The search asks which of 13 crystals that contain aluminium has a volume per atom of 19.3 Å³, within 0.5 Å³. The volume per atom is calculated with PBEsol in VASP, one candidate at a time.

Each candidate's mean atomic mass was already known, and these values are collected below.

```
candidate           mean atomic mass (u)
Sc3Al (P6_3/mmc)                   40.46
Al2Pt (I4/mcm)                     83.01
Sc3AlN4 (P-43m)                    27.23
Ti3Al5 (P4/mmm)                    34.81
AlCu3 (ReO3 type)                  54.41
AlSn (WC type)                     72.85
Al3Ga5As8 (R3m)                    64.31
AlGa7N8 (P3m1)                     39.19
AlCo (rock salt)                   42.96
AlGa3O6 (R3)                       33.21
LiAlAu (P6_3/mmc)                  76.96
V2AlC (P6_3/mmc)                   35.22
Cs2RbAlBr6 (Fm-3m)                 85.77
```

The choice of candidates followed a trend seen in earlier results for crystals that contain aluminium, where a higher mean atomic mass mostly comes with a larger volume per atom.

The search begins with AlSn, and the calculation gives 24.3 Å³. Being above the target, this calls for a lower mean atomic mass. The next candidate is therefore AlCu3, whose mean atomic mass of 54.41 u leads to 23.6 Å³. To bring the value down, the search turns to AlCo, which has a lower mean atomic mass of 42.96 u. Its result is 13.3 Å³. The search ended after three runs without a match. Taken together, the results so far and the rule that guided the search point to a crystal with a mean atomic mass between 42.96 u and 54.41 u, but none of the untried candidates falls in that range. The closest result was that of AlCu3, at 23.6 Å³.